Finding the biaxial strain in the (100) plane that gives InSb (Immm) a chosen volume per atom

Using UPET with PET-OMAD-S, we search for the biaxial strain in the (100) plane at which InSb (Immm) reaches a volume per atom of 26.419 Å³, within 0.030 Å³. Calculations are available only at the following settings: -1.5, -1, -0.5 and 0 %.

We start at 0 % and obtain 26.637 Å³. The value so far is too high. Since stretching a crystal usually gives it more volume, the next setting should lie on the side this indicates, so we try −1 %. It gives 26.335 Å³. Taking the last two runs and joining them with a straight line, we expect the target at roughly −0.72 %. The closest available setting, −0.5 %, gives 26.483 Å³. No available setting meets the target. The neighbouring settings −1 % and −0.5 % give results on either side of 26.419 Å³, yet both fall outside the tolerance. The nearest is −0.5 %, with 26.483 Å³, and linear interpolation between the two places the target at about −0.72 %.